Finding the share of Se replaced by S at which the lattice parameter a of Al2GaInSe6 (Pm) is 5.8118 Å, within 0.0060 Å, took several PBEsol calculations in VASP, which I describe below. I should add that I can only run the calculations at 0, 16.7, 66.7, 83.3 and 100 % and at nothing in between.

I started at 0 % and got 6.1326 Å. With the first run at the very end of the range and its value too high, there was just one direction left to go. 66.7 % came next and gave 5.8333 Å. Going on in the same direction, to 100 %, seemed the natural next step, since the last one had not gone far enough. The result there was 5.8104 Å. Since this lies within the tolerance, the search was complete after three runs. Exactly 5.8118 Å would lie at about 98.0 %, going by an interpolation between the runs.